Calculations with r2SCAN in the unnamed plane-wave code are used to answer one question: at which strain along [111] under uniaxial stress does TaC (rock salt) reach a maximum zone-centre phonon frequency without LO shift of 540.92 cm⁻¹, within 1.00 cm⁻¹? Runs can only be made at -1.5, 0, +1.5 and +3 %.

A first calculation at +1.5 % gives 536.05 cm⁻¹. Too low. Since one run gives no direction, the next run is at 0 %, and it yields 540.92 cm⁻¹. This meets the target of 540.92 cm⁻¹ within the tolerance. The search took two runs.